**Finding the biaxial strain in the (001) plane that gives Y2Ti2O7 (C2/m) a target effective hole mass**

The question addressed here is what biaxial strain in the (001) plane gives Y2Ti2O7 (C2/m) an effective hole mass of 1.78 mₑ, to within 0.01 mₑ. Each step is a calculation with r2SCAN, carried out in VASP. The available settings are limited to -0.8, 0, +0.8 and +1.6 %.

A first calculation at 0 % returns 1.84 mₑ.

As the result exceeds the target and one run cannot indicate the way to go, a further calculation is done at +0.8 %, with a result of 1.92 mₑ.

The last two runs, joined by a straight line, point to about -0.60 %. Taking the nearest available setting, -0.8 %, gives 1.78 mₑ.

This is within the tolerance of the target, so the search ends here.